I search for the biaxial strain in its plane at which the band gap of ZrSeS (single layer) comes to 0.74 eV, accepting a deviation of 0.03 eV. Each run is a PBEsol calculation in GPAW 26.7.0. I can only carry out calculations at -1.5, 0, +1.5 and +3 % and at no other setting.

At -1.5 % I obtain 0.35 eV. I began with the setting at the end of the range. The value there is too low, so the remaining candidates all lie on one side, and I continue with +1.5 %, which gives 0.75 eV. With this I have met the target of 0.74 eV after two runs.